**Finding the pressure that gives LiInO2 (I4_1/amd) a chosen birefringence**

The question is which pressure brings the birefringence of LiInO2 (I4_1/amd) to -0.0524, within 0.0020. Calculations with PBEsol in Quantum ESPRESSO answer it. The set of possible settings is limited to 0, 5, 10 and 20 GPa.

First setting: 0 GPa. Result: -0.0135. The first setting lay at the edge of the range. The resulting value was too high. The search could only continue in one direction. It continued with 5 GPa. The value there is -0.0305. A straight line through the last two results points to roughly 11.4 GPa. The next run uses 10 GPa, the nearest setting. It yields -0.0407. The linear estimate from the last two runs is about 15.7 GPa. The closest setting on offer is 20 GPa. The result is -0.0515. The value falls inside the tolerance. The search took four runs in all.